I want to find, among 10 crystals that contain niobium, one with a minimum direct gap of 2.1 eV, within 0.1 eV. I compute the candidates one after another with WC in GPAW 26.7.0. For the structures, I used those obtained earlier by relaxation with PBE.

The mean atomic mass is already known for each candidate:

```
candidate         mean atomic mass (u)
KNbO3 (P4mm)                     36.00
Li2NbSbO6 (R3)                   32.45
NbTl3Se4 (I-43m)                127.74
LuNbO4 (P-4m2)                   55.31
NbBiO4 (P-4m2)                   60.98
Rb3NbO8 (I-42m)                  39.78
K2TaNbO6 (P4mm)                  44.80
RbLiNb2O6 (R32)                  37.42
KNbO3 (Amm2)                     36.00
NaLiTaNbO6 (C2)                  39.98
```

In earlier results for crystals that contain niobium, the ones with a higher mean atomic mass have mostly shown a smaller minimum direct gap. This guides which candidate I try next.

I start with NaLiTaNbO6. Its minimum direct gap comes out as 3.9 eV. Since the result exceeds the target, I choose NbTl3Se4, with a higher mean atomic mass of 127.74 u. It yields 2.1 eV. This crystal is the one I was looking for, so the search ends here.